We calculate the formation energy of 10 crystals that contain zirconium one by one with PBEsol in Quantum ESPRESSO until one lands within 0.10 eV/atom of -3.42 eV/atom. We already know the mean nearest-neighbour distance of each candidate from earlier calculations, listed here.

| candidate | mean nearest-neighbour distance (Å) |
|---|---|
| SrZrPt2Bi2 (R3m) | 2.777 |
| ZrTiSi2 (Pmc2_1) | 2.528 |
| Zr2HfTiO8 (I-42m) | 1.977 |
| Ba2ZrHfO6 (P4/mmm) | 2.256 |
| ZrHfC2 (R-3m) | 2.314 |
| Zr2VN (P6_3/mmc) | 2.417 |
| Ca2ZrHfO6 (Fm-3m) | 2.208 |
| Zr2SiGeO8 (Pm) | 1.902 |
| KSrZrNbO6 (P4_2/mmc) | 2.168 |
| ZrTiO4 (P-4m2) | 1.983 |

For crystals that contain zirconium, earlier results link a larger mean nearest-neighbour distance to a higher formation energy in most cases, and the search follows this trend.

1. We start with Ca2ZrHfO6, which gives -3.27 eV/atom.
2. That is too high, so the next candidate has a smaller mean nearest-neighbour distance: KSrZrNbO6, at 2.168 Å. It gives -3.00 eV/atom.
3. KSrZrNbO6 breaks the rule of thumb and moves the value away from the target. Other factors besides mean nearest-neighbour distance clearly matter, so the search proceeds. To bring the value down, we pick a crystal with a smaller mean nearest-neighbour distance, Zr2HfTiO8 at 1.977 Å. It gives -3.45 eV/atom.

Zr2HfTiO8 returns -3.45 eV/atom and meets the target, which closes the search after three runs.